The target is a minimum optical phonon frequency of 156 cm⁻¹ for WMo (Cmmm), within 1 cm⁻¹. The setting to vary is strain along [001] under uniaxial stress. Each run uses MACE-MPA-0 in MACE. The settings at which a calculation may be performed are restricted to 0, +0.5, +1 and +1.5 %.

A first calculation at +1.5 % gives 148 cm⁻¹.

The first run used a setting at one end of the range. Its result was too low. Only settings on one side remain. The next run uses +0.5 %. It gives 153 cm⁻¹.

A linear estimate from the last two runs points to about −0.10 %. The run at 0 % is the nearest possible. Its value is 156 cm⁻¹.

The target is met within the tolerance. That ends the search after three runs.

All runs are collected in the table below. The order is the order of calculation.

| strain (%) | min. optical phonon at Γ (cm⁻¹) |
|---|---|
| 1.5 | 148 |
| 0.5 | 153 |
| 0 | 156 |